Task: among 10 single layers, identify one whose electron affinity is 5.622 eV to within 0.040 eV. The electron affinity is obtained with LDA calculations in SIESTA, one crystal at a time. The geometries used here come from relaxations with PBE.

The candidates and their band gaps, as found in earlier calculations, are given in the table.

| candidate | band gap (eV) |
|---|---|
| ZnSn2O3 | 2.024 |
| GaS | 2.272 |
| MoSeS | 1.512 |
| GaInS2 | 1.803 |
| WMo2S6 | 1.600 |
| Bi2Sb2SeS5 | 0.680 |
| InS | 1.623 |
| Al4Ga2Se3S3 | 1.994 |
| Al2Ga4Se3S3 | 2.114 |
| Ga3TeSe2 | 1.506 |

Among single layers, a larger band gap has mostly gone with a smaller electron affinity in earlier results, and we use this to choose.

We begin with GaInS2, which gives 4.636 eV. The value is too low. Moving to a smaller band gap, Ga3TeSe2 (1.506 eV) gives 4.163 eV. Against expectation, Ga3TeSe2 moved away from the target. The band gap is therefore not decisive on its own. The search continues. Since the value falls short of the target, we choose a smaller band gap: Bi2Sb2SeS5 (0.680 eV), which gives 5.638 eV. That is close enough to the target, so this crystal is the answer.